Calculations with PBE, run in GPAW, are used to find the share of Pb replaced by Sn that brings the lattice parameter a of Pb2TeSe (P4/mmm) to 4.4133 Å, allowing 0.0060 Å either way. The choice is limited, as the calculations can be carried out only at 0, 25, 50, 75 and 100 %.

We begin at 75 %, which yields 4.4488 Å. The result lies above the target. To learn which way to move, we need a second point, so the next run is at 100 %. It comes out at 4.4100 Å.

That lies within the tolerance, and no further runs are needed. Exactly 4.4133 Å would come at roughly 97.9 %, to judge by interpolating between the runs.